The question is at which pressure the lattice parameter b of ZrTiGe2 (Pmmn) reaches 7.3939 Å, within 0.0050 Å. Calculations with PBEsol in SIESTA 5.4.2 answer it. Runs are available only at 0, 3, 6 and 9 GPa.

The search starts at 0 GPa. The result is 7.4656 Å.

So far the result is too high. Because pressure usually shortens the lattice parameters, the search moved to 6 GPa. That run gave 7.3972 Å. This is within the tolerance of the target, so the search stops.